Among 12 crystals that contain caesium, the search looks for one whose band gap comes to 1.29 eV, give or take 0.20 eV, calculating candidates one by one with mBJ in VASP. These calculations started from structures already relaxed with r2SCAN.

Each candidate comes with a known mean atomic mass, collected in the table below.

```
candidate          structure  mean atomic mass (u)
CsZnCl3     cubic perovskite                 60.93
Cs2TeI3Cl3              Fmm2                 97.83
CsCdCl3     cubic perovskite                 70.33
CsGaO2                 Fd-3m                 58.66
Cs4Te3Se3                 P1                115.14
Cs3Sb                  Fm-3m                130.12
CsBiF4                  R-3m                 69.65
CsZnAs3O6                 R3                 47.19
Cs2Te3                Cmc2_1                129.72
CsRbAgBiF6             F-43m                 64.92
CsAlC2O6                 R-3                 27.99
Cs2PtI6                Fm-3m                135.81
```

In earlier calculations on crystals that contain caesium, a higher mean atomic mass has mostly been accompanied by a smaller band gap, which gives the search a sensible direction.

First in line is Cs2TeI3Cl3, with a calculated band gap of 2.11 eV. Since the value is above the target, the search moves to a crystal with a higher mean atomic mass, namely Cs4Te3Se3 (115.14 u), which gives 1.26 eV. The result sits close enough to the target to settle the matter, and the search ends with this crystal after two runs.